I search 11 films with (11-20) faces that contain sulfur for a surface energy of 0.64 J/m² ± 0.01 J/m², calculating one candidate after another with PET-OMAD-S+D3(BJ) in UPET.

For each candidate, the mean nearest-neighbour distance is already known from earlier calculations:

```
candidate          crystal structure   film  mean nearest-neighbour distance (Å)
GaCuTeS(11-20)                   R3m  4.0 Å                               2.2894
Zn2Cd2TeS3(11-20)               P3m1  6.1 Å                               2.3700
MgZnHgS3(11-20)                 P3m1  7.9 Å                               2.3453
MgZnSeS(11-20)                   R3m  8.0 Å                               2.3286
Cd2SeS(11-20)                    R3m  8.4 Å                               2.4934
ZnS(11-20)                  wurtzite  3.8 Å                               2.2402
Hg3TeS2(11-20)                  P3m1  8.5 Å                               2.5191
Hg5Te2Se2S(11-20)                R3m  4.4 Å                               2.5882
ZnCdSeS(11-20)                   R3m  6.1 Å                               2.3455
In2S3(11-20)                     R-3  9.7 Å                               2.4635
Zn4CdS5(11-20)                   R3m  3.8 Å                               2.2600
```

For films with (11-20) faces that contain sulfur, earlier results show mean nearest-neighbour distance and surface energy mostly moving in opposite directions: a larger mean nearest-neighbour distance usually means a lower surface energy. I pick candidates accordingly. Starting with Hg5Te2Se2S(11-20), I obtain 0.33 J/m². Below the target, so the next candidate should have a smaller mean nearest-neighbour distance. MgZnHgS3(11-20), at 2.3453 Å, gives 0.63 J/m². This crystal fits the requirement. Search complete.